The search seeks, among 14 crystals of three elements, one with a longitudinal speed of sound of 2.43 km/s to within 0.20 km/s, calculating each candidate in turn with PET-MAD-S 1.6 in UPET.

The table lists the volume per atom of each candidate as obtained in earlier calculations.

| candidate | structure | volume per atom (Å³) |
|---|---|---|
| Al2PN | Cm | 14.70 |
| Y2Al5In | I4/mmm | 20.05 |
| TiAl2Cu | P-6m2 | 14.72 |
| Th3YN4 | Pm-3m | 16.42 |
| BaSrBi | Imm2 | 41.99 |
| Ba7CaPb16 | Pm | 37.39 |
| RbK3Bi8 | P-4m2 | 36.25 |
| Al2AsP | P-3m1 | 17.10 |
| HfTi4N5 | Immm | 10.02 |
| YGa2N3 | P-3m1 | 11.05 |
| TiAl2Pt | P3m1 | 15.62 |
| KClF2 | R-3m | 17.29 |
| Cs2SnF6 | Fm-3m | 21.29 |
| HfWO5 | Pmma | 12.55 |

Among crystals of three elements, a larger volume per atom has mostly gone with a lower longitudinal speed of sound in earlier results. The choice of candidates follows this rule.

HfTi4N5 is taken first and gives 7.75 km/s. The value is too high. RbK3Bi8 is calculated next, because its volume per atom of 36.25 Å³ is larger. The result is 2.50 km/s. At 2.50 km/s, RbK3Bi8 meets the target of 2.43 km/s in two runs.